How we picked a crystal by its density of states near the Fermi level from films that contain titanium

Here the task was to find, among 11 films that contain titanium, a crystal with a density of states near the Fermi level of 0.365 states/eV per atom (tolerance 0.030 states/eV per atom). We worked through them one by one with PBEsol calculations in SIESTA.

The table below gave the mean nearest-neighbour distance for every candidate, taken from earlier calculations.

| candidate | crystal structure | film | mean nearest-neighbour distance (Å) |
|---|---|---|---|
| TiTaNi2Si4(001) | – | 10 Å, Ta at the surface | 2.3541 |
| TiNiSi2(001) | – | 10 Å, Ti at the surface | 2.3542 |
| ZrTiN2(110) | P4/mmm | 6.7 Å | 2.1388 |
| TiRuSi(001) | – | 7 Å, Si at the surface | 2.4142 |
| Ti3Ag(0001) | P6_3/mmc | 7.2 Å | 2.8016 |
| TiNbCu2(110) | P4mm | 6.6 Å | 2.5331 |
| Ti2InN3(10-10) | P-3m1 | 8.0 Å | 1.9403 |
| TiCu(100) | P4/nmm | 9.4 Å | 2.5335 |
| TiVSi4(010) | Amm2 | 3.5 Å | 2.4808 |
| TiN(110) | rock salt | 9.0 Å | 2.0399 |
| TiWN2(10-10) | P-3m1 | 9.9 Å | 2.0419 |

Earlier results for films that contain titanium showed that those with a larger mean nearest-neighbour distance mostly had a higher density of states near the Fermi level. We used that to guide the choice.

1. The first candidate was Ti2InN3(10-10), and its density of states near the Fermi level came out as 0.290 states/eV per atom.
2. With the result below the target, we chose TiN(110), which had a larger mean nearest-neighbour distance at 2.0399 Å, and got 0.379 states/eV per atom.

That matched 0.365 states/eV per atom, which made this the crystal we had been after.